### Finding the strain along [010] under uniaxial stress at which WMoTe2S2 (Pm) reaches a target transverse strain

At which strain along [010] under uniaxial stress does the transverse strain of WMoTe2S2 (Pm) reach 0.315 %, within 0.050 %? This question is answered by calculations with PBE+D3(BJ) in GPAW. Calculations can be carried out only at the following settings: -1.6, -0.8, +0.8 and +1.6 %.

At +0.8 %, the calculation yields -0.261 %.

It is known that a crystal that is stretched in one direction usually shrinks across it. With the present value too low, the search therefore continues with -1.6 %, and the result is 0.556 %.

According to a straight line through the last two points, the target lies at roughly -0.89 %. At -0.8 %, the nearest available setting, the value is 0.300 %.

At -0.8 % the value of 0.300 % is close enough to the target, and the search is complete.